## Which of the crystals of space group C2 has the wanted band gap

The aim is to find, among 12 crystals of space group C2, a crystal whose band gap is 1.771 eV, to within 0.100 eV. Candidates are calculated one after the other using SCAN in GPAW 26.7.0. The structures used here come from an earlier relaxation with r2SCAN. For every candidate, the mean atomic mass is known in advance. Here it is:

\begin{tabular}{lr}
\hline
candidate & mean atomic mass (u) \\
\hline
TaNb3As2P2 & 84 \\
Si11Ge & 32 \\
Al2Au2SeS3 & 78 \\
Ti2SiGe3 & 57 \\
TaNbP2 & 84 \\
Ga3In5Te8 & 113 \\
SiGeS2O2 & 33 \\
Ge3SnO7 & 41 \\
Ti3TaSi4Ge4 & 61 \\
Na2Al2SeS3 & 34 \\
Mg2SiSnN4 & 31 \\
ZrTi3Si4Ge4 & 53 \\
\hline
\end{tabular}

The choice here is guided by earlier results for crystals of space group C2, where a higher mean atomic mass has mostly come with a smaller band gap.

1. The first crystal calculated is Ti2SiGe3. Its band gap is 0.000 eV.
2. That is below the target. Next comes Mg2SiSnN4, with a lower mean atomic mass of 31 u, and it gives 2.693 eV.
3. A linear estimate based on the last two results gives a mean atomic mass of about 40 u. Since Ge3SnO7 is nearest among those left, at 41 u, it is calculated next and gives 1.711 eV.

This is the crystal that was being looked for, so the search ends here.